This entry documents a search among 8 lanthanum-doped crystals that contain oxygen for a substitution energy of 2.872 eV (tolerance 0.100 eV), evaluating candidates individually with PBEsol in Quantum ESPRESSO 7.5. For reference, the distances to the site's neighbours of the candidates, taken from earlier calculations, are as follows.

\begin{tabular}{lrrr}
\hline
candidate & crystal structure & defect & mean distance to neighbours (Å) \\
\hline
Sr2TiNbO6 & I4/m & La-doped, cell of 30 atoms & 2.7738 \\
ZrO2 & P4\_2/nmc & La-doped, cell of 24 atoms & 2.3827 \\
Sr2ZrTiO6 & I4/m & La-doped, cell of 30 atoms & 2.7962 \\
Sr2ZrHfO6 & I4/m & La-doped, cell of 30 atoms & 2.6798 \\
Sr3Ti2O7 & I4/mmm & La-doped, cell of 48 atoms & 2.7046 \\
MgZn2O3 & P3m1 & La-doped, cell of 36 atoms & 2.2905 \\
Mg2ZrO4 & Imma & La-doped, cell of 28 atoms & 2.3077 \\
YNbO4 & P2\_1 & La-doped, cell of 24 atoms & 2.4143 \\
\hline
\end{tabular}

In earlier results for lanthanum-doped crystals that contain oxygen, the substitution energy was mostly lower when the distance to the site's neighbours was larger. This tendency is used to select among the candidates.

The first calculation, for La-doped Sr2ZrTiO6, yields -0.346 eV. Since the result is below target, La-doped ZrO2 is chosen for its smaller distance to the site's neighbours of 2.3827 Å. It gives 2.901 eV. This value lies within the tolerance, which identifies the crystal sought. The search stops after two runs.